# Locating a required minimum direct gap among crystals that contain aluminium

Which of these 12 crystals that contain aluminium reaches a minimum direct gap of 1.566 eV, within 0.100 eV? Candidates are calculated singly with PBEsol+D3(BJ) in SIESTA. The structures had been relaxed beforehand with a different method, PBEsol.

Each candidate's mean atomic mass is available from the start:

| candidate | structure | mean atomic mass (u) |
|---|---|---|
| Al2GaAsP2 | I-4m2 | 43.43 |
| Al3Ga5As4P4 | R3m | 53.32 |
| AlInO3 | P6_3/mmc | 37.96 |
| AlInAs2 | P-4m2 | 72.91 |
| Al2GaSbP2 | I-4m2 | 51.23 |
| AlGaIn2O6 | R3 | 42.23 |
| Al2InAs3 | I-4m2 | 65.59 |
| Al2GaSb3 | Cc | 81.49 |
| AlGaO3 | R3c | 28.94 |
| InAlN2 | I-42d | 42.45 |
| NaAlO2 | R-3m | 20.49 |
| InAlN2 | P3m1 | 42.45 |

For crystals that contain aluminium, earlier results show that those with a higher mean atomic mass mostly have a smaller minimum direct gap, so the choice follows mean atomic mass.

1. First, AlGaO3. Its minimum direct gap comes out as 3.923 eV.
2. To bring the value down, we choose a higher mean atomic mass. Al2InAs3 has 65.59 u and gives 1.143 eV.
3. By a straight line through the last two points, the target needs a mean atomic mass near 60.01 u. Al3Ga5As4P4, with 53.32 u, is closest among the rest and yields 1.054 eV.
4. The value for Al3Ga5As4P4 is further off than before, against the rule of thumb. Mean atomic mass is not all that matters, and the search continues. Since the value is too low, Al2GaAsP2 follows, its mean atomic mass being lower at 43.43 u. It yields 1.639 eV.

This is the one looked for. It agrees with 1.566 eV within the tolerance.